The task: find, among 11 germanium-doped crystals, a crystal whose maximum gap near the Fermi level equals 2.2 eV to within 0.1 eV. PBEsol calculations in VASP handle one candidate at a time.

The table below lists the distance to the site's neighbours for each candidate, taken from earlier calculations.

| candidate | crystal structure | defect | mean distance to neighbours (Å) |
|---|---|---|---|
| Sc4GaN5 | R-3m | Ge-doped, cell of 40 atoms | 2.10 |
| BaMg2Bi2 | P-3m1 | Ge-doped, cell of 30 atoms | 2.75 |
| ZnSiN2 | R3m | Ge-doped, −1.2% biaxial strain in the (0001) plane, cell of 28 atoms | 2.22 |
| AlGa2P3 | P3m1 | Ge-doped, cell of 24 atoms | 2.39 |
| GaAlN2 | P3m1 | Ge-doped, cell of 48 atoms | 1.94 |
| Al4Sb3P | Pmm2 | Ge-doped, +2% biaxial strain in the (001) plane, cell of 32 atoms | 2.50 |
| AlN | wurtzite | Ge-doped, cell of 48 atoms | 2.01 |
| Si | P6_3/mmc | Ge-doped, −1.5% biaxial strain in the (0001) plane, cell of 36 atoms | 2.37 |
| ZrO2 | rutile | Ge-doped, cell of 24 atoms | 1.95 |
| Al4As3P | Pmm2 | Ge-doped, cell of 32 atoms | 2.45 |
| AlGaAsP | P3m1 | Ge-doped, cell of 36 atoms | 2.42 |

Earlier results on germanium-doped crystals guide the search. In that group, crystals whose distance to the site's neighbours is larger mostly have a smaller maximum gap near the Fermi level.

We start with Ge-doped AlGa2P3, which gives 0.9 eV.

We need a smaller distance to the site's neighbours and take Ge-doped Sc4GaN5, with 2.10 Å. It returns 0.2 eV.

This result for Ge-doped Sc4GaN5 departs from the target despite its distance to the site's neighbours, so the rule of thumb has limits. The search goes on. Since the value is too low, we choose Ge-doped GaAlN2, with a smaller distance to the site's neighbours of 1.94 Å, and obtain 2.2 eV.

With this the target 2.2 eV is reached, and this crystal is our answer. The search uses three runs.